We searched among 8 crystals that contain aluminium for one with a band gap of 7.66 eV, within 0.20 eV, calculating the band gap with PBE in Quantum ESPRESSO 7.5 for one candidate at a time. The crystal structures used in these calculations had been relaxed beforehand with PBEsol.

For all candidates, the mean atomic mass is available in advance and is summarized below.

```
candidate   structure  mean atomic mass (u)
AlRh             P3m1                  64.9
Al4NiCu2Ag       Pmmm                  50.2
MnAl2RePb2      P-4m2                 118.3
Al4GaInN6          Cm                  31.4
Y4AlN5           R-3m                  45.3
AlF3             R-3c                  21.0
Al8Sb3AsP4        R3m                  48.7
ScAlO3            R3c                  24.0
```

Among crystals that contain aluminium, earlier results indicate that a higher mean atomic mass is mostly accompanied by a smaller band gap. This relation was used to select the next candidate.

The initial calculation, for MnAl2RePb2, gives 0.00 eV. This is below the target, so we turned to a crystal with a lower mean atomic mass, namely Al4GaInN6 (31.4 u), which gives 2.45 eV. As the value lies below the target, the search continued with AlF3, which has a lower mean atomic mass of 21.0 u and gives 7.79 eV. This candidate is accordingly the crystal in question, which brought the search to an end.